This search looked for the biaxial strain in the (110) plane that brought the mean nearest-neighbour distance of TiAlCo2 (P4/mmm) to 2.5389 Å, within 0.0020 Å, using MACE-MPA-0 calculations in MACE. Only 0, +1, +2 and +3 % were available as settings for the runs.

The first calculation was done at +3 % and gave 2.5514 Å. At this point the result was too high. It is known that stretching a crystal usually moves its atoms apart, so the search moved to +1 %. This gave 2.5294 Å. A linear estimate from the last two runs put the target at about +1.9 %, so the next run was at +2 %, the closest setting available. It gave 2.5400 Å. Since this lay within the tolerance, the search was complete.